Picking a crystal by its band gap from films with (110) faces that contain nitrogen

We search 11 films with (110) faces that contain nitrogen for one with a band gap of 0.78 eV, allowing 0.05 eV either way. Each candidate is calculated on its own, with PBEsol in VASP. Before we start, it helps to look at the mean nearest-neighbour distance of each candidate. These values come from earlier calculations:

```
candidate       crystal structure                     film  mean nearest-neighbour distance (Å)
ScIn2N3(110)                    –  11 Å, Sc at the surface                                 2.09
BN(110)               zinc blende                    7.6 Å                                 1.51
Y2Sc3N5(110)               I4/mmm                    4.7 Å                                 2.16
Hf3C2N(110)                I4/mmm                    9.1 Å                                 2.21
Ga2In3N5(110)                   –   8 Å, Ga at the surface                                 2.15
CeHfN2(110)                P4/mmm                    9.5 Å                                 2.27
Si4SbN3O2(110)                  –   9 Å, Sb at the surface                                 1.75
Sc2GaN3(110)               I4/mmm                    6.6 Å                                 2.12
Nb2Cr2CN(110)                P4mm                    8.6 Å                                 2.01
Sc4InN5(110)               I4/mmm                    9.0 Å                                 2.19
AlN(110)                rock salt                    7.2 Å                                 1.96
```

We can use a trend seen in earlier results for films with (110) faces that contain nitrogen. Those with a larger mean nearest-neighbour distance mostly have a smaller band gap, which tells us where to look. For Ga2In3N5(110), the first one we try, the band gap is 0.00 eV. Too low. So we look for a smaller mean nearest-neighbour distance and choose AlN(110), at 1.96 Å. Its result is 0.77 eV. So this is the crystal we were looking for, and the search stops here after two runs.